### Which strain along [0001] under uniaxial stress gives B2SbAs (R3m) the uniaxial stress we want

Here's the question. At what strain along [0001] under uniaxial stress does the uniaxial stress of B2SbAs (R3m) reach 2.2 GPa, within 0.4 GPa? We answer it with MACE-MPA-0+D3(BJ) calculations in MACE. Runs are possible at -2, -1, +1 and +2 %. That's the full list.

Let's begin at -2 %. We get -3.9 GPa. The last value was too low. We know more stretching needs more tensile stress. That tells us the side to search. -1 % is next, and it gives -1.9 GPa. The straight line through the last two results reaches the target near +1.0 %. So next is +1 %, the closest we have. That gives 2.0 GPa. Close enough to 2.2 GPa. We can stop.